The aim of this part of the work was to locate the biaxial strain in the (0001) plane for which the mean nearest-neighbour distance of SrZrN2 (R-3m) equals 2.3784 Å within a tolerance of 0.0020 Å. The calculations were carried out with PBEsol in Quantum ESPRESSO 7.5. Since runs are possible only at 0, +1.2, +2.4 and +3.6 %, the answer is restricted to these values.

The search started from 0 %, which gives a value of 2.3505 Å. It is known that stretching a crystal usually moves its atoms apart. As the current result was too low, this pointed to +1.2 % as the next setting, and the run there gave 2.3648 Å. From a linear estimate through the previous two runs, the target should lie at about +2.3 %. The closest setting that can be used is +2.4 %, and it gives 2.3793 Å. This is close enough to the target of 2.3784 Å to fall within the tolerance, which ended the search.